# Screening crystals that contain silicon for a specified elastic constant C13

The target is an elastic constant C13 of 97.3 GPa, within 4.0 GPa, among 11 crystals that contain silicon. Calculations with SevenNet-l3i5 in SevenNet were done for one candidate at a time. Values of the volume per atom from earlier calculations are available for all the candidates and are listed in the table.

```
candidate	structure	volume per atom (Å³)
HfCoNiSi2	I-4m2	13.5
Ru4SiGe3	R3	14.4
Si4PbC5	I-4	11.7
Si5GeSnC5	P3m1	12.8
Ni3PtSiSn	P3m1	13.7
Sr2SiO4	I4/mmm	12.4
Ru4Si3Ge	R3	13.7
CoPtSi2Ge2	R-3m	15.4
RuWSi3Ge	P4mm	13.9
Si7Sn9	P3m1	28.7
Ni3PtSiPb	P3m1	14.7
```

Earlier results for crystals that contain silicon show that those with a larger volume per atom mostly have a lower elastic constant C13, and this was used to guide the choice of candidates.

1. I began with Ru4Si3Ge, which gives 75.5 GPa.
2. Since the result is too low, I moved to Sr2SiO4, whose volume per atom is smaller at 12.4 Å³, and this gives 95.3 GPa.

This is within the tolerance, so this crystal is the one that was being looked for.